For BaGeF6 (R-3m), the maximum zone-centre phonon frequency without LO shift is to reach 574 cm⁻¹, within 1 cm⁻¹. The biaxial strain in the (0001) plane needed for this is found with WC calculations in SIESTA. Values can be obtained at 0, +0.8, +1.6 and +2.4 %, but not in between.

The first run, at 0 %, gives 582 cm⁻¹. Too high a result at the end of the range leaves only one direction open. The first run gave such a result. The next run therefore uses +1.6 %. It yields 569 cm⁻¹. A linear estimate from the last two runs puts the target near +0.98 %. The closest available setting is +0.8 %, which gives 574 cm⁻¹. This result, 574 cm⁻¹ at +0.8 %, meets the target of 574 cm⁻¹. The search needed three runs.